This memo records a search among 9 crystals of space group Cm for a formation energy of -1.89 eV/atom within 0.09 eV/atom, calculating one candidate at a time with LDA in VASP.

Known mean nearest-neighbour distances of the candidates, from earlier calculations, are as follows.

```
candidate	mean nearest-neighbour distance (Å)
MgZn2O3	1.949
Y2Sc4InN7	2.234
Ge2Sb2S5	2.539
Co2NiCu	2.394
Ge2Sb2Te5	2.847
Mg2Zn3O5	1.948
Al2Cd3SiO8	1.894
MgCu2SiSe3S	2.262
Mn2MoSnO7	1.884
```

The choice of candidate follows a trend seen in earlier results for crystals of space group Cm. There, a larger mean nearest-neighbour distance mostly comes with a higher formation energy.

1. First run: Ge2Sb2Te5, giving -0.06 eV/atom.
2. To bring the value down, a crystal with a smaller mean nearest-neighbour distance is taken: Y2Sc4InN7, at 2.234 Å. Its result is -1.88 eV/atom.

The target of -1.89 eV/atom is met by this crystal, and the search stops here.